Finding the biaxial strain in the (11-20) plane at which YGa2 (P6/mmm) reaches a target density

The density of YGa2 (P6/mmm) should come to 6.47 g/cm³, within 0.01 g/cm³. Calculations in the unnamed code with PBEsol show at which biaxial strain in the (11-20) plane this happens. Runs are possible only at -2.25, -1.5, -0.75 and 0 %.

At 0 %, the first result is 6.25 g/cm³.

The current result is too low. It is known that stretching a crystal usually lowers its density. This points to -0.75 %, which gives 6.32 g/cm³.

A straight line through the last two runs reaches the target near -2.36 %. The nearest available setting is -2.25 %, which gives 6.46 g/cm³.

The result is close enough to the target of 6.47 g/cm³. The search stops here.

This table collects the runs described above and keeps their original order.

| strain (%) | density (g/cm³) |
|---|---|
| 0 | 6.25 |
| -0.75 | 6.32 |
| -2.25 | 6.46 |